At which strain along the line at right angles to a shortest lattice vector under uniaxial stress does the electron affinity of WMoSe4 (single layer) reach 3.828 eV, within 0.009 eV? This is determined by calculations with HSEsol in VASP 6.6.1. All calculations were performed on structures previously relaxed with PBE. No settings other than 0, +0.75, +1.5 and +2.25 % were considered in the calculations.

A first run is made at +2.25 %. It gives 3.853 eV. A value that was too high was obtained in the first run, which used one of the two extreme settings. The remaining candidates all lay on one side, and +0.75 % was taken next. The result was 3.763 eV. A linear estimate through the last two results gives about +1.83 %. The closest available setting, +1.5 %, is used next and yields 3.809 eV. Between the neighbouring settings +1.5 % and +2.25 % the result passes through the target 3.828 eV, but neither setting gives a value within the tolerance. A straight line through the two results meets the target at about +1.82 %. The closer setting is +1.5 %, with 3.809 eV.